The target is a maximum zone-centre phonon frequency without LO shift of 384.0 cm⁻¹, with a tolerance of 10.0 cm⁻¹, among 12 crystals that contain chlorine. Each candidate is calculated in turn with PET-MAD-S 1.6 in UPET 0.3.1. Listed below is the volume per atom of the candidates, as found in earlier calculations.

```
candidate	volume per atom (Å³)
Cd2PCl (P3m1)	27.798
CaSnNCl (R3m)	21.546
Na2LiBr2Cl (P3m1)	22.945
KAl2TlCl8 (Cmmm)	26.002
K5Br2Cl3 (C2/m)	33.025
Cs2NaCl3 (P-3m1)	34.442
CsKTeCl6 (F-43m)	30.910
K5PS4Cl2 (Amm2)	30.507
Cs5ICl4 (P4/mmm)	44.111
Tl2GeSnCl6 (P4/mmm)	30.606
LaCuSbCl (R3m)	37.182
LiCl (rock salt)	16.779
```

Among crystals that contain chlorine, a larger volume per atom has mostly gone with a lower maximum zone-centre phonon frequency without LO shift in earlier results, and the search uses this as a guide.

The first candidate is LaCuSbCl, and its maximum zone-centre phonon frequency without LO shift comes out as 301.7 cm⁻¹. Too low. The search turns to K5Br2Cl3, whose volume per atom of 33.025 Å³ is smaller, and finds 155.6 cm⁻¹. The result for K5Br2Cl3 moved away from the target, against the rule of thumb, so volume per atom is not all that counts. The search goes on. Since the value is below the target, a candidate with a smaller volume per atom is chosen: CaSnNCl, at 21.546 Å³. Its result is 479.0 cm⁻¹. Following a straight line through the previous two results, a volume per atom of about 24.918 Å³ should hit the target. The candidate nearest to that is KAl2TlCl8 (26.002 Å³), giving 382.2 cm⁻¹. With this result, the search has found its crystal.